This page records a search among 10 films that contain gallium for a surface energy of 2.215 J/m², within 0.020 J/m². Each candidate is calculated in turn with SevenNet-0+D3(BJ) in SevenNet 0.13.0. For reference, mean nearest-neighbour distance is listed below for all candidates, taken from calculations made earlier.

```
candidate	crystal structure	film	mean nearest-neighbour distance (Å)
AlGa3Sb2As2(11-20)	P3m1	8.4 Å	2.502
AlGa2N3(11-20)	P3m1	7.9 Å	1.877
AlGa2Sb3(11-20)	P3m1	4.3 Å	2.632
GaAlP2(11-20)	P3m1	5.8 Å	2.335
Al2GaAsP2(010)	Imm2	3.9 Å	2.328
GaInAsP(11-20)	P3m1	4.1 Å	2.416
Ga2InAs3(010)	Imm2	6.1 Å	2.475
AlGaIn2O6(11-20)	R-3	10.5 Å	1.940
Ga2O3(0001)	R-3c	6.7 Å	1.877
GaCuTe2(110)	I-42d	8.5 Å	2.553
```

For films that contain gallium, earlier results indicate that the surface energy is mostly lower when the mean nearest-neighbour distance is larger. This trend was applied when selecting candidates.

1. First, GaCuTe2(110) is tried, giving 0.512 J/m².
2. With the result below the target, AlGa2N3(11-20) is calculated next, as its mean nearest-neighbour distance of 1.877 Å is smaller. This yields 2.213 J/m².

Since the result lies within the tolerance of the target, the search among the crystals is ended here, after two runs.